PBEsol calculations in the unnamed plane-wave code, one candidate at a time, are used to find which of 14 crystals that contain gallium has a minimum direct gap of 1.92 eV to within 0.10 eV.

The candidates and their shortest interatomic distances, as found in earlier calculations, are as follows.

```
candidate               shortest distance (Å)
GaN (NiAs type)                         2.127
Ga2O3 (C2/m)                            1.839
CdGa2Te4 (I-4)                          2.631
Ga2S3 (Cc)                              2.205
MgInGaO4 (R3m)                          1.928
GaP (zinc blende)                       2.355
GaN (wurtzite)                          1.946
Ga2O3 (R-3m)                            1.876
GaN (rock salt)                         2.110
GaAs (zinc blende)                      2.450
GaCuSe2 (chalcopyrite)                  2.381
GaSe (P6_3/mmc)                         2.412
GaN (zinc blende)                       1.948
GaS (P6_3/mmc)                          2.315
```

For crystals that contain gallium, earlier results link shortest interatomic distance and minimum direct gap: where the shortest interatomic distance is larger, the minimum direct gap is mostly smaller. This sets the order of the search. First candidate: GaCuSe2, minimum direct gap 0.12 eV. To bring the value up, Ga2O3 (C2/m) is chosen for its smaller shortest interatomic distance (1.839 Å). Result: 2.25 eV. Linear estimate: target near shortest interatomic distance 1.923 Å. MgInGaO4, at 1.928 Å, is closest among those left and gives 2.21 eV. The result is too high. Moving to a larger shortest interatomic distance, GaN (zinc blende) at 1.948 Å gives 1.70 eV. Too low, so a crystal with a smaller shortest interatomic distance is next: GaN (wurtzite) (shortest interatomic distance 1.946 Å). It gives 1.88 eV. This crystal is the one that was looked for, and the search ends.